We searched 12 films that contain arsenic for one with an electron affinity of 4.385 eV, within 0.050 eV, computing the electron affinity of each candidate in turn with PBEsol in SIESTA.

The table below lists the band gap of each candidate, as known from earlier calculations.

```json
[
  {"candidate": "In5As3N2(11-20)", "crystal structure": "R3m", "film": "5.9 Å", "band gap (eV)": 0.333},
  {"candidate": "InAs(10-10)", "crystal structure": "wurtzite", "film": "18.7 Å", "band gap (eV)": 0.406},
  {"candidate": "Al2GaAs2P(11-20)", "crystal structure": "P3m1", "film": "4.0 Å", "band gap (eV)": 1.890},
  {"candidate": "Al3InAs4(010)", "crystal structure": "Cm", "film": "4.1 Å", "band gap (eV)": 1.964},
  {"candidate": "Al4SbAs2P(11-20)", "crystal structure": "R3m", "film": "10.2 Å", "band gap (eV)": 0.371},
  {"candidate": "Ga3SbAs2(11-20)", "crystal structure": "P3m1", "film": "6.2 Å", "band gap (eV)": 0.145},
  {"candidate": "Ga3As2P(010)", "crystal structure": "Imm2", "film": "5.9 Å", "band gap (eV)": 0.288},
  {"candidate": "Ga3Sb2As(110)", "crystal structure": "Cmc2_1", "film": "8.3 Å", "band gap (eV)": 1.173},
  {"candidate": "Ga2InSbAs2(11-20)", "crystal structure": "P3m1", "film": "6.4 Å", "band gap (eV)": 0.302},
  {"candidate": "Al3Ga2SbAs4(11-20)", "crystal structure": "R3m", "film": "8.2 Å", "band gap (eV)": 0.897},
  {"candidate": "AlAs(11-20)", "crystal structure": "wurtzite", "film": "10.0 Å", "band gap (eV)": 1.551},
  {"candidate": "GaAs(10-10)", "crystal structure": "wurtzite", "film": "3.4 Å", "band gap (eV)": 1.839}
]
```

The choice is guided by earlier results for films that contain arsenic, in which a larger band gap mostly came with a smaller electron affinity. The first candidate is GaAs(10-10), whose electron affinity comes out as 3.384 eV. The value is below the target, and the next candidate therefore has a smaller band gap. For InAs(10-10), with 0.406 eV, the result is 4.392 eV. That is close enough to the target, 4.385 eV, and the search ends with this crystal after two runs.